The aim is to find the biaxial strain in the (0001) plane at which ZrPCl (P3m1) has a refractive index of 3.185, to within 0.006. Calculations were performed with PBE+D3(BJ) using VASP. Calculations are available only at the following settings: -1.6, -0.8, 0, +0.8 and +1.6 %.

A first calculation at 0 % gives 3.152. The result lies below the target. To establish the direction, a second calculation is performed at -1.6 %, which yields 3.225. From the last two points, a linear estimate puts the target at roughly -0.72 %. The nearest setting is -0.8 %, where the result is 3.186. This is within the tolerance, and the search ends here.